**Search over share of S replaced by Se for a chosen lattice parameter b of VWS4 (single layer)**

This entry records a search over share of S replaced by Se for VWS4 (single layer). The target is a lattice parameter b of 5.7173 Å, within 0.0100 Å, and each run is a PET-OMat-S calculation in UPET. The available runs cover 0, 25, 50, 75 and 100 % and nothing in between.

Starting at 50 %, I obtain 5.6382 Å.

The value is too low. With a single run I cannot tell the direction, so I make a second run at 75 %, which gives 5.7147 Å. That is close enough, so no further runs were needed.